Searching over the pressure for a wanted lattice parameter c in LaSc2AlO6 (R3)

At which pressure does the lattice parameter c of LaSc2AlO6 (R3) reach 14.11 Å, within 0.02 Å? Calculations with PBE in VASP should answer this. Calculations can be done at 0, 3, 6, 9 and 12 GPa and at no other setting.

Run one is at 0 GPa and yields 14.45 Å. The value so far is too high. Since pressure usually shortens the lattice parameters, the next setting to try is 6 GPa. It gives 14.22 Å. Going by a straight line through the last two results, the target should be near 8.9 GPa. At 9 GPa, the nearest setting, we get 14.12 Å. That is within the tolerance, so the search stops here.

All runs described above, in the order they were made:

| pressure (GPa) | c (Å) |
|---|---|
| 0 | 14.45 |
| 6 | 14.22 |
| 9 | 14.12 |